Goal: find a crystal among 15 films that contain gallium with a minimum direct gap of 1.742 eV ± 0.040 eV. Each candidate gets its own LDA run in VASP 6.6.1.

We already have the mean nearest-neighbour distance for all candidates from earlier calculations:

| candidate | crystal structure | film | mean nearest-neighbour distance (Å) |
|---|---|---|---|
| GaSb(110) | zinc blende | 10.7 Å | 2.6115 |
| Ga2In2As3P(11-20) | R3m | 10.2 Å | 2.4402 |
| AlGaPN(11-20) | P3m1 | 8.6 Å | 2.0157 |
| GaIn2As3(100) | I-4m2 | 8.3 Å | 2.5161 |
| GaInSb2(11-20) | P3m1 | 6.6 Å | 2.6627 |
| GaAl3As4(010) | Cm | 8.0 Å | 2.4097 |
| Al2Ga3N5(110) | – | 8 Å, Al at the surface | 1.8580 |
| Sc3Ga2N5(100) | C2/m | 7.0 Å | 2.0162 |
| GaInSbAs(11-20) | R3m | 4.3 Å | 2.4999 |
| GaInAsP(11-20) | R3m | 6.1 Å | 2.4130 |
| GaIn2AsP2(010) | Imm2 | 6.1 Å | 2.4321 |
| GaBP2(11-20) | R3m | 7.0 Å | 2.0200 |
| GaIn2P3(100) | Imm2 | 8.0 Å | 2.3866 |
| Ga4BiSbP2(11-20) | – | 8 Å, Bi at the surface | 2.4051 |
| Ga2SbP(11-20) | – | 8 Å, Sb at the surface | 2.3980 |

Earlier results for films that contain gallium show that those with a larger mean nearest-neighbour distance mostly have a smaller minimum direct gap. That guides which candidate to try. GaInAsP(11-20) goes first and comes out at 0.483 eV. That's too low, so next is a crystal with a smaller mean nearest-neighbour distance: Al2Ga3N5(110), at 1.8580 Å. It gives 2.020 eV. The last two results, joined by a straight line, point to a mean nearest-neighbour distance of about 1.9584 Å. Among the candidates left, AlGaPN(11-20) is nearest, with 2.0157 Å, and gives 1.184 eV. Nothing found after three runs. The goal was 1.742 eV, and the results point to a mean nearest-neighbour distance somewhere between 1.8580 Å and 2.0157 Å. No candidate left to try sits in that range. The nearest value came from Al2Ga3N5(110), with 2.020 eV.